Search over 8 films with (100) faces that contain oxygen for an ionisation energy of 8.11 eV, to within 0.20 eV. Calculations: HSE06 in the unnamed plane-wave code, one crystal at a time. These calculations use geometries relaxed earlier with r2SCAN. Earlier calculations already give the band gap of every candidate. Listed below.

```
candidate	crystal structure	film	band gap (eV)
Mg4NiO5(100)	C2/m	8.6 Å	0.328
BaSrCa2Sb2O(100)	I4mm	9.6 Å	0.670
KLaTiO4(100)	P4/nmm	7.6 Å	4.395
Ba2Sr2P2O(100)	I4/mmm	9.6 Å	1.111
ThHfSi2O8(100)	I-4m2	10.3 Å	5.789
Li2MgZrO4(100)	I-4m2	8.4 Å	5.193
Sr2Ca2BiSbO(100)	I4mm	4.8 Å	0.956
ZrTiO4(100)	Pmma	3.9 Å	4.546
```

Within films with (100) faces that contain oxygen, earlier results suggest that a larger band gap mostly means a higher ionisation energy. Candidates picked with that in mind.

The first crystal calculated is KLaTiO4(100), giving 5.43 eV. Going to a larger band gap because the value is too low: ThHfSi2O8(100), band gap 5.789 eV, result 8.06 eV. This meets the target. Crystal ThHfSi2O8(100), result 8.06 eV, total two runs.